Ionisation energy among films that contain sodium

The task is to find, among 11 films that contain sodium, a crystal whose ionisation energy is 4.058 eV to within 0.100 eV. The ionisation energy is computed with r2SCAN in VASP, one crystal after another.

From earlier calculations we have the following values of band gap for the candidates.

\begin{tabular}{lrrr}
\hline
candidate & crystal structure & film & band gap (eV) \\
\hline
Na2CuF4(010) & P2\_1/c & 13.8 Å & 1.65 \\
NaYbS2(11-20) & R-3m & 7.7 Å & 3.01 \\
RbNaF2(110) & P4/mmm & 7.9 Å & 5.22 \\
NaCuSe(100) & P4/nmm & 6.0 Å & 0.68 \\
NaLaTe2(10-10) & R-3m & 4.0 Å & 0.95 \\
Rb2NaCoF6(110) & Fm-3m & 6.1 Å & 1.03 \\
Na3P(10-10) & P6\_3/mmc & 4.3 Å & 0.22 \\
NaMgF3(001) & Pnma & 8.0 Å & 6.75 \\
KNa2AsO4(100) & I-42m & 14.3 Å & 3.90 \\
Na3In2CoO6(010) & C2/m & 9.4 Å & 1.13 \\
NaSnP(11-20) & P6\_3mc & 5.9 Å & 1.15 \\
\hline
\end{tabular}

For films that contain sodium, earlier results suggest a simple rule: a larger band gap usually means a higher ionisation energy. We let this rule steer the search.

The first calculation, for NaCuSe(100), gives 3.587 eV.

With the value too low, the next choice is Na3In2CoO6(010), which has a larger band gap of 1.13 eV and gives 4.086 eV.

The calculation for Na3In2CoO6(010) gives 4.086 eV, which meets the target of 4.058 eV, after two runs.